## Maximum gap near the Fermi level of Sc3Al2GaN6 (Cm) versus share of N replaced by O: search for a target value

Target: a maximum gap near the Fermi level of 2.70 eV for Sc3Al2GaN6 (Cm), within 0.03 eV. The share of N replaced by O is varied, and each run is calculated with r2SCAN in VASP. The available settings are limited to 0, 5.56, 8.33 and 16.67 %.

Starting at 5.56 %, the result is 2.46 eV.

Since the value is too low and one point gives no direction, 8.33 % is tried next, giving 2.37 eV.

The direction was wrong. A run on the other side, at 0 %, gives 2.70 eV.

With the target of 2.70 eV met within tolerance, no further run is needed. The search took three runs.